This brief searches 12 crystals of space group C222_1 for one whose minimum direct gap is 1.49 eV, to within 0.10 eV. Each candidate is calculated in turn with r2SCAN, using VASP. Below, the volume per atom of each candidate is given as found in earlier calculations.

```
candidate	volume per atom (Å³)
K4ZnAs2	33.456
Na2HgSiO4	14.420
SnPbF4	17.529
K4ZnP2	31.369
AlGa2Sb3	29.100
Na2MgSiO4	12.735
SnO2	22.715
SnSiO4	16.076
Na2ZnSiO4	12.621
SiGeO4	14.335
GeO2	16.252
Na2CdSiO4	14.120
```

Within crystals of space group C222_1, those with a larger volume per atom have mostly shown a smaller minimum direct gap in earlier results, and this guides the search.

Calculating SnO2 first gives a minimum direct gap of 2.80 eV. Too high. A larger volume per atom should help, so K4ZnP2 (31.369 Å³) comes next and yields 1.60 eV. A linear estimate based on the last two results points to a volume per atom of about 32.162 Å³, and K4ZnAs2, the nearest remaining candidate at 33.456 Å³, yields 1.32 eV. The search ends here without a match. From the results so far and the rule that guided the search, the wanted crystal should have a volume per atom between 31.369 Å³ and 33.456 Å³, but none of the untried candidates falls in that range. The closest result came from K4ZnP2, at 1.60 eV.